Task: find the biaxial strain in the (010) plane at which the density of Mg2CdHgTe4 (Cm) reaches 4.977 g/cm³, within 0.009 g/cm³. Each run calculates the density with PET-OMat-S in UPET. Each run must use one of the following settings: -1, 0, +1 and +2 %.

The first run, at +1 %, gives 5.041 g/cm³. The value is too high, and stretching a crystal usually lowers its density. The next setting is therefore +2 %, with a result of 4.983 g/cm³. The result lies within the tolerance of the target, and the search stops after two runs.